Which of 8 crystals that contain gallium has a Debye temperature of 641 K within 8 K? To answer this, candidates were calculated one after another using r2SCAN+D3(BJ) as implemented in VASP 6.6.1.

Each candidate's volume per atom is already known from earlier calculations, and the values are tabulated as follows.

| candidate | structure | volume per atom (Å³) |
|---|---|---|
| Al4Ga2Sb3As3 | Pm | 25.64 |
| AlGaIn2P4 | P3m1 | 22.67 |
| AlGaIn2N4 | P-42m | 12.98 |
| Al3GaSb2As2 | Amm2 | 25.64 |
| Ga2AsP | P-4m2 | 21.21 |
| GaN | wurtzite | 11.34 |
| Ga2Au | antifluorite | 18.59 |
| Al4Ga2Sb3As2P | Pm | 25.16 |

Previous results for crystals that contain gallium show a general tendency for the Debye temperature to be lower when the volume per atom is larger, and candidates were chosen with this in mind.

We began with Al3GaSb2As2, obtaining a Debye temperature of 332 K. The value lies below the target. The next candidate, GaN, has a smaller volume per atom of 11.34 Å³ and yields 639 K. This crystal meets the requirement, and no further candidates were examined.